Finding a target maximum atomic spin moment among crystals that contain manganese

Finding which of the 12 crystals that contain manganese has a maximum atomic spin moment of 3.02 μB, within 0.04 μB, meant calculating the candidates one after the other, which I did with AM05 in VASP 6.6.1.

Each candidate's mean nearest-neighbour distance was already available from earlier calculations, and the table below lists them.

| candidate | mean nearest-neighbour distance (Å) |
|---|---|
| MnFe2PdPt2 (P4/mmm) | 2.6472 |
| MnFeCo3Ni3 (P4mm) | 2.4421 |
| MnFeNi5Pd (P4/mmm) | 2.4943 |
| MnNiPdPt (Pmmm) | 2.6302 |
| MnNiSb (half-Heusler) | 2.5169 |
| LiMn2S4 (spinel) | 2.3154 |
| MnNi3 (Cu3Au type) | 2.4748 |
| MnAu2 (I4/mmm) | 2.7321 |
| LaMnPO (P4/nmm) | 2.2876 |
| Mn2ZnCoGe2 (P-6m2) | 2.4339 |
| MnGaRh2 (Heusler) | 2.5818 |
| MnBi (NiAs type) | 2.8147 |

Earlier results for crystals that contain manganese show that those with a larger mean nearest-neighbour distance mostly have a larger maximum atomic spin moment, and I used this to guide the choice.

My first choice was MnAu2, and its maximum atomic spin moment turned out to be 3.75 μB.

This was too high, which called for a smaller mean nearest-neighbour distance. I chose MnGaRh2 at 2.5818 Å, and the result was 3.37 μB.

The last two results, joined by a straight line, point to a mean nearest-neighbour distance of about 2.4434 Å. Among the remaining crystals MnFeCo3Ni3 is closest, with 2.4421 Å, and it gave 2.62 μB.

A linear estimate from the last two results gives a mean nearest-neighbour distance of roughly 2.5166 Å, so I took MnNiSb, the nearest of those left at 2.5169 Å, and got 3.58 μB.

On a straight line through the previous two points the target falls at a mean nearest-neighbour distance of about 2.4733 Å. Taking the nearest candidate left, MnNi3 (2.4748 Å), gave 3.03 μB.

That matches 3.02 μB, so this crystal is the one the search was after.